To find the strain along [110] under uniaxial stress at which the transverse strain of BaZr2PbO6 (P4/mmm) comes to -0.78 % (within 0.08 %), I did a series of PET-OMat-S calculations with UPET. For the setting itself, the options are limited to -3, -1.5, +1.5 and +3 %.

At -3 %, the first result was 0.87 %.

With the current value too high, and given that a crystal that is stretched in one direction usually shrinks across it, the sensible next step was +1.5 %. It produced -0.40 %.

Going by a straight line through the last two points, about +2.8 % should hit the target. The nearest setting, +3 %, gave -0.77 %.

Since that falls inside the tolerance, no further runs were needed. In total it took three runs.